Search over 16 crystals that contain tin for a volume per atom of 12.884 Å³, within 0.600 Å³. Method: LDA. Program: the unnamed code. One candidate per run. The mean atomic mass is known for all candidates and is given here.

| candidate | mean atomic mass (u) |
|---|---|
| TiSnTeO2 (Pmm2) | 65 |
| SrCaTi4Sn2O12 (I4/mmm) | 37 |
| SiGe4Sn2Pb (Pm) | 95 |
| Si7Ge8Sn (F-43m) | 56 |
| MgZn3Sn2Se6 (P31m) | 78 |
| SnTe2 (Fd-3m) | 125 |
| SrCaSn2O6 (P4/mmm) | 46 |
| HfW2SnS8 (Pmm2) | 77 |
| SnO2 (rutile) | 50 |
| Si11Sn (R3) | 36 |
| SnO (P4/nmm) | 67 |
| TaSn2BiO6 (I4/m) | 72 |
| GeSnSeS3 (C2/m) | 61 |
| Mn3Sn (P6_3/mmc) | 71 |
| SnSe2 (Fd-3m) | 92 |
| TaMo2SnS8 (P-6m2) | 62 |

In earlier data on crystals that contain tin, candidates whose mean atomic mass is higher mostly also have a volume per atom that is larger. The next pick relies on this. SnSe2 is calculated first. It gives 25.492 Å³. Too high. Next is a crystal with a lower mean atomic mass, SrCaSn2O6 at 46 u. Result: 12.791 Å³. This is the one that was looked for, with the target of 12.884 Å³ met.